Which of the crystals that contain palladium reaches a wanted maximum atomic spin moment

Using PBEsol in FLEUR MaX-R8.1, I calculate the maximum atomic spin moment of 8 crystals that contain palladium one at a time until one gives 2.8 μB within 0.1 μB. All structures come from an earlier relaxation with PBE. I list below the density of states near the Fermi level of each candidate, as known from earlier calculations.

| candidate | structure | DOS within 0.2 eV of the Fermi level (states/eV per atom) |
|---|---|---|
| FeCo2Pd | P4mm | 0.9 |
| CoPd | C2/m | 1.2 |
| MnPd | R-3m | 0.7 |
| MnCoPd2 | Pmmm | 0.9 |
| NiPd | WC type | 2.0 |
| FePd | CsCl type | 1.5 |
| Mn2PdPt | Pmmm | 0.4 |
| Ni2Pd | Immm | 1.7 |

Earlier results for crystals that contain palladium show that those with a higher density of states near the Fermi level mostly have a smaller maximum atomic spin moment. I used this to choose among the candidates.

Mn2PdPt comes first, and its maximum atomic spin moment is 4.0 μB. Since the value is above the target, I choose FeCo2Pd, whose density of states near the Fermi level is higher at 0.9 states/eV per atom. Its result is 2.8 μB. With this result, the search is complete. This is the crystal I was after.